Search for a specific maximum zone-centre phonon frequency without LO shift among crystals of space group P3m1

Which of the 12 crystals of space group P3m1 has a maximum zone-centre phonon frequency without LO shift within 20 cm⁻¹ of 614 cm⁻¹? I calculated the candidates in turn with PET-MAD-S 1.6, using UPET.

From earlier calculations, the mean nearest-neighbour distance is already available for all candidates:

| candidate | mean nearest-neighbour distance (Å) |
|---|---|
| AlGaIn4P6 | 2.4573 |
| Al3Ga3PN5 | 1.9553 |
| Mg2Hg2TeSe3 | 2.6390 |
| GaIn2BiP2 | 2.5180 |
| MgZn2O3 | 1.9681 |
| Ca2Zn2SeS3 | 2.4424 |
| Si4SnC5 | 1.9016 |
| CsRbZrF6 | 2.2336 |
| LiAlS2 | 2.2308 |
| Ti2TaCu3 | 2.6422 |
| Si7Sn | 2.3881 |
| AlIn5As2P4 | 2.4290 |

The choice of the next candidate is guided by earlier results for crystals of space group P3m1, in which a larger mean nearest-neighbour distance mostly coincided with a lower maximum zone-centre phonon frequency without LO shift. For the first candidate, Ti2TaCu3, the maximum zone-centre phonon frequency without LO shift comes out as 254 cm⁻¹. Since the result is below the target, I chose a crystal with a smaller mean nearest-neighbour distance, namely CsRbZrF6 (2.2336 Å), which gave 560 cm⁻¹. A linear estimate from the last two points places the target near a mean nearest-neighbour distance of 2.1615 Å. The closest remaining candidate is LiAlS2, at 2.2308 Å, which yielded 582 cm⁻¹. Too low, so MgZn2O3 was next, as its mean nearest-neighbour distance of 1.9681 Å is smaller. The result was 602 cm⁻¹. This crystal is therefore the one that was sought.